We look for an elastic constant C11 of 116.11 GPa, within 10.00 GPa, among 10 crystals of four elements. Each candidate is calculated in turn with PBEsol in CP2K. From previous calculations, the formation energies of the candidates are:

| candidate | formation energy (eV/atom) |
|---|---|
| AlInBiP (R3m) | -0.07 |
| TaPbNO2 (P4/mmm) | -1.74 |
| TaNbPC (P-6m2) | -0.12 |
| GaB2PN2 (I-4m2) | -0.39 |
| Ca6SiGeN2 (Fm-3m) | -0.76 |
| Al2InAsP2 (I-4m2) | -0.40 |
| KLaHf2O6 (P4/mmm) | -3.42 |
| CuGeTeSe (P4/mmm) | -0.06 |
| Ba2ZrSnO6 (P4/mmm) | -2.79 |
| Pb4TeSeS2 (P3m1) | -0.34 |

In previous results for crystals of four elements, the elastic constant C11 is mostly lower when the formation energy is higher. That trend guides which candidate to try.

For TaNbPC, the first candidate, the result is 245.31 GPa.

The result is too high. We move to a crystal with a higher formation energy, CuGeTeSe (-0.06 eV/atom), which gives 123.45 GPa.

The result is within the tolerance. This is the crystal we were searching for.